At what share of Se replaced by Te does the mean nearest-neighbour distance of ZnBe3Se3S (R3m) reach 2.26 Å, to within 0.01 Å? We answer this with calculations using PBE in the unnamed plane-wave code. The choice is restricted to 0, 33.3, 66.7 and 100 %, since these are the only settings at which a run can be made.

At 66.7 %, the starting point, the result is 2.29 Å.

We are above the target, and one run cannot show the way. A second run, at 33.3 %, gives 2.26 Å.

This is within the tolerance, and the search ends here after two runs.